Calculations with WC in SIESTA 5.4.2, one candidate at a time, are used to find which of 15 films that contain copper has a work function of 4.87 eV, allowing 0.06 eV.

The table below gathers the mean nearest-neighbour distance of each candidate, taken from earlier calculations.

| candidate | crystal structure | film | mean nearest-neighbour distance (Å) |
|---|---|---|---|
| Mg3Cu2O5(001) | – | 10 Å, Cu at the surface | 2.1092 |
| NiCu(110) | P4/mmm | 14.0 Å | 2.4447 |
| Cu3Sn(100) | Pmmn | 8.5 Å | 2.6081 |
| Cu3AuPt(001) | – | 13 Å, Au at the surface | 2.5629 |
| Mg3ZnCu2O6(100) | – | 13 Å, Cu at the surface | 2.1089 |
| NiCu2(010) | Immm | 8.8 Å | 2.4605 |
| CuSn4(110) | Ccce | 8.3 Å | 2.6818 |
| CuBi(11-20) | NiAs type | 8.8 Å | 2.6369 |
| Cu3AgPt(001) | – | 13 Å, Ag at the surface | 2.5621 |
| CuAuSn2(10-10) | P-3m1 | 7.3 Å | 2.6491 |
| NiCu3Pt(001) | – | 13 Å, Ni at the surface | 2.4614 |
| InCu2Au3Sn6(110) | – | 7 Å, Cu at the surface | 2.8193 |
| Cu2SnTe3(010) | Imm2 | 19.3 Å | 2.5926 |
| CuO(101) | P4_2/mmc | 5.1 Å | 1.8494 |
| Al4CuPt(100) | I422 | 9.1 Å | 2.5110 |

In earlier calculations on films that contain copper, a larger mean nearest-neighbour distance has mostly been accompanied by a smaller work function, which gives the search a sensible direction.

For InCu2Au3Sn6(110), the first crystal tried, the result is 4.30 eV. That is too low, so the next candidate should have a smaller mean nearest-neighbour distance: Cu3AuPt(001), with 2.5629 Å. It gives 4.89 eV. With that, the target of 4.87 eV is met within the tolerance, and the search has found its crystal after two runs.